## Matching a wanted band gap across crystals with the wurtzite structure

Among 9 crystals with the wurtzite structure, we look for one with a band gap of 1.2 eV, to within 0.1 eV. Candidates are calculated one after another with WC in Elk. The geometries are those obtained by relaxing each crystal with PBE. The table below lists the mean atomic mass of every candidate, known beforehand.

| candidate | mean atomic mass (u) |
|---|---|
| BeTe | 68 |
| AlAs | 51 |
| AlSb | 74 |
| SnC | 65 |
| GaSb | 96 |
| GaAs | 72 |
| GeC | 42 |
| SiGe | 50 |
| InSb | 118 |

Earlier results hold a useful trend for crystals with the wurtzite structure. Their band gaps mostly fall as their mean atomic masses rise, so a higher mean atomic mass points to a smaller band gap, and this guides the choice.

The calculation for GaAs, the first candidate, gives 0.0 eV.

This is too low, so the next candidate has a lower mean atomic mass: GeC, at 42 u. It gives 2.2 eV.

Joining the last two results by a straight line gives a mean atomic mass of about 56 u. Among those left, AlAs, at 51 u, is nearest. Its result is 1.6 eV.

This is too high, so the next candidate has a higher mean atomic mass: SnC, at 65 u. It gives 0.7 eV.

The search ends without a match. From the results so far and the rule that guided the search, the wanted crystal should have a mean atomic mass between 51 u and 65 u. None of the untried candidates falls in that range. The closest result is that of AlAs, with 1.6 eV.